For TiCo2IrSi4 (Pm), the pressure is sought at which the lattice parameter a equals 5.050 Å to within 0.008 Å. The runs were made in UPET 0.3.1 with PET-OMAD-S. Runs are possible at 0, 4, 8, 12 and 16 GPa and at no other settings.

A first run was made at 0 GPa, giving 5.151 Å. It is known that pressure usually shortens the lattice parameters. As the current value is too high, 4 GPa is chosen for the next run, and a value of 5.096 Å is obtained. A straight line through the last two runs reaches the target at about 7.3 GPa. The nearest available setting, 8 GPa, was run next and gave 5.055 Å. This agrees with the target of 5.050 Å within the tolerance. The search is therefore completed, after three runs.